We want the thickness of a film with (11-20) faces at which Al2O3 (R3m) has a mean nearest-neighbour distance of 1.7942 Å, to within 0.0010 Å. The runs below use r2SCAN in VASP. For this question, the choice is limited to 6, 7.5, 9.1 and 10.6 Å, since those are the only settings at which runs are possible.

We start at 7.5 Å. This gives 1.7879 Å. That is too low, and a single run does not tell us which way to move. A second run at 6 Å gives 1.7722 Å. The value moved away from the target, so we reverse and try 9.1 Å. The result is 1.7940 Å. This is acceptably close to the target of 1.7942 Å, so the search is complete.